### Tuning the volume per atom of AlB2PN2 (Cm) by biaxial strain in the (001) plane

We want the biaxial strain in the (001) plane at which AlB2PN2 (Cm) has a volume per atom of 11.14 Å³, to within 0.02 Å³. To find it we run r2SCAN+D3(BJ) in VASP at several settings. The setup allows runs at -1, -0.5, 0, +0.5 and +1 % and at nothing in between.

Our first setting is 0 %. It gives 11.24 Å³. The value so far is too high. Since stretching a crystal usually gives it more volume, the next setting to try is -1 %, which gives 11.05 Å³.

The linear estimate from the two latest results is about -0.53 %. At -0.5 %, the nearest available setting, the result is 11.15 Å³. This is close enough to the target of 11.14 Å³, and the search stops after three runs.